We have 15 crystals that contain selenium and want the one whose band gap is 3.60 eV, within 0.10 eV. Each candidate gets its own evGW0@PBEsol calculation in VASP 6.6.1, one after another. The starting point is a set of structures relaxed with r2SCAN, a different method from the one behind these results. For every candidate the mean atomic mass is already known, and here it is:

\begin{tabular}{lr}
\hline
candidate & mean atomic mass (u) \\
\hline
AlSe (Pnnm) & 52.98 \\
GaSe (Pnnm) & 74.35 \\
BeSe (zinc blende) & 43.99 \\
MgBe3Se4 (P-43m) & 45.90 \\
Zn2SeS (I-42d) & 60.45 \\
LaSeO (Cmce) & 77.96 \\
Zn2AlAgSeS3 (Cm) & 55.10 \\
Ga2GeSe (I-42d) & 72.76 \\
Ge3Te2Se (P-3m1) & 92.01 \\
MgBeSe2 (P-4m2) & 47.81 \\
Pb3Te2Se (P-3m1) & 159.30 \\
Zn2AlAgSe3S (Cm) & 66.82 \\
Ga2SiSe (I-42d) & 61.63 \\
BaWSe4 (I4\_1/a) & 106.18 \\
Mg3BeSe4 (P-43m) & 49.73 \\
\hline
\end{tabular}

Earlier results for crystals that contain selenium show that a higher mean atomic mass mostly goes with a smaller band gap, and we use that to pick the next candidate.

Our first pick is Ga2SiSe. It comes out at 1.73 eV.

We're below the target, so we pick BeSe, whose mean atomic mass of 43.99 u is lower. That gives 3.66 eV.

The result for BeSe is 3.66 eV, close enough to 3.60 eV, and that took two runs in total.